Goal: a lattice parameter c of 11.134 Å for Ti2CS (P6_3/mmc), within 0.007 Å, by varying the pressure. All runs use PET-OMAD-S in UPET. Calculations can be run at 0, 2, 4 and 8 GPa and at no other settings.

The search starts at 0 GPa with a result of 11.147 Å. With the value too high, the search moves toward 4 GPa because pressure usually shortens the lattice parameters. That run gives 11.081 Å. The target is bracketed by 0 GPa and 4 GPa. A run at 2 GPa, in between, gives 11.113 Å. Neither of the neighbouring settings 0 GPa and 2 GPa gives a result within the tolerance, although 11.134 Å lies between their results. The nearer result is that of 0 GPa, 11.147 Å. The target would be reached at about 0.8 GPa on a straight line between them.